Target: a strain normal to the plane of −0.76 % for SiO2 (P6_3/mmc), within 0.20 %. To get there, the biaxial strain in the (10-10) plane is changed and each run is calculated in GPAW 26.7.0 with PBE. We can set up runs at -1.6, -0.8, +0.8 and +1.6 % and at no other setting.

The first setting tried is +1.6 %, which gives −1.53 %. A crystal that is stretched in a plane usually gets thinner across it. With the value too low, that points to −0.8 % as the next setting. Result: 0.79 %. Drawing a straight line through the two latest results points to roughly +0.80 %. At +0.8 %, the nearest setting, the value is −0.77 %. Result accepted: +0.8 % gives −0.77 %, close enough to −0.76 %, after three runs.